We wanted to find the pressure at which the band gap of Rb2Te (P6_3/mmc) came to 3.04 eV, within 0.03 eV, and answered this with HSE06 calculations in VASP 6.6.1. The calculations started from structures that had been relaxed with LDA. Only 0, 1.5, 3, 4.5 and 6 GPa were open to calculation, so the answer had to be chosen from among these values.

We began at 0 GPa and obtained 2.54 eV. With the first run at the end of the available range and its result too low, every remaining candidate lay on one side. We took 1.5 GPa next and obtained 2.75 eV. From the last two runs, a linear estimate put the target at about 3.6 GPa. The nearest setting we could use was 3 GPa. It gave 2.91 eV. A straight line through the last two runs reached the target at about 4.2 GPa. The nearest available setting was 4.5 GPa, which gave 3.04 eV. This fell within the tolerance, so the search was complete after four runs.